This search goes through 14 crystals of space group P-4m2 to find one with a volume per atom of 31.6 Å³, within 1.0 Å³. The volume per atom is calculated with MACE-MPA-0 in MACE 0.3.16, one candidate at a time. The mean atomic mass of each candidate is already known, as listed in the table below.

```
candidate  mean atomic mass (u)
Ca4Te3Se                     78
ZnBeSe2                      58
Al3GaSb4                     80
Pb2TeSe                     155
TiWC2                        64
SiSn3                        96
Fe3Co2Pt7                   138
HfNbS4                       67
In2SbAs                     107
Hf2TiTaO8                    59
Ni3Cu3Sb2                    76
Zn2SeO                       56
InAlSb2                      96
TaAlO4                       45
```

Here a trend helps: among crystals of space group P-4m2, a higher mean atomic mass mostly goes with a larger volume per atom, according to earlier results. This guides which candidate to try next. The first candidate is TaAlO4, and its volume per atom comes out as 10.2 Å³. Because the result is too low, we choose SiSn3, whose mean atomic mass of 96 u is higher. Its result is 31.1 Å³. This crystal matches the target, which ends the search after two runs.